The task is to pick out, from 10 crystals that contain selenium, one with an effective hole mass of 0.454 mₑ within 0.020 mₑ. The candidates are calculated singly with r2SCAN in GPAW. For each candidate, the band gap is known from calculations done before. The values are:

| candidate | structure | band gap (eV) |
|---|---|---|
| ZnCd5Se3S3 | P3m1 | 1.143 |
| Li2Se | antifluorite | 3.478 |
| Pb4Te2SeS | Pmm2 | 0.659 |
| Li2Cu2TeSe | P4mm | 1.182 |
| Mg3CdSeS3 | R3m | 2.942 |
| Au2Se | Pn-3m | 2.011 |
| Al2CuAsSe2 | I-4m2 | 1.138 |
| Cu2SiSe3 | Cc | 0.681 |
| MgSnTeSe | P3m1 | 0.450 |
| Ca2GaCuSe4 | I-42m | 1.140 |

Among crystals that contain selenium, a larger band gap has mostly gone with a larger effective hole mass in earlier results, so that is our guide here.

Our first calculation, for MgSnTeSe, gives 0.155 mₑ. To bring the value up to the target, we chose a crystal with a larger band gap, namely Cu2SiSe3 at 0.681 eV. The result is 0.288 mₑ. A linear estimate from the last two results points to a band gap near 0.969 eV. The nearest remaining candidate is Al2CuAsSe2 (1.138 eV), which gives 0.450 mₑ. This is the one we were looking for, found after three runs.